There are 8 crystals that contain lead. We need one with a Debye temperature of 162.65 K within 10.00 K. Each candidate is run separately with SevenNet-0 in SevenNet 0.13.0. Earlier calculations give the mean nearest-neighbour distance of each candidate:

| candidate | structure | mean nearest-neighbour distance (Å) |
|---|---|---|
| BaHf2PbO6 | Pmm2 | 2.199 |
| Si3Sn6Pb | Cm | 2.615 |
| TiSiPb2O6 | P4/mmm | 2.029 |
| KPb2 | cubic Laves | 3.594 |
| HfRuPb2O6 | C2/m | 2.138 |
| Cd2Pb3Se5 | C2/m | 2.881 |
| TiSnPb2O6 | Pmm2 | 2.071 |
| Cd3Pb3Te3Se2S | Cm | 2.944 |

Earlier results on crystals that contain lead are used here. In that group, the Debye temperature is mostly lower where the mean nearest-neighbour distance is larger. First candidate: KPb2. Its Debye temperature is 113.03 K. The value falls short. A crystal with a smaller mean nearest-neighbour distance should help. Cd3Pb3Te3Se2S, at 2.944 Å, gives 154.56 K. That matches the target of 162.65 K. This is the crystal sought.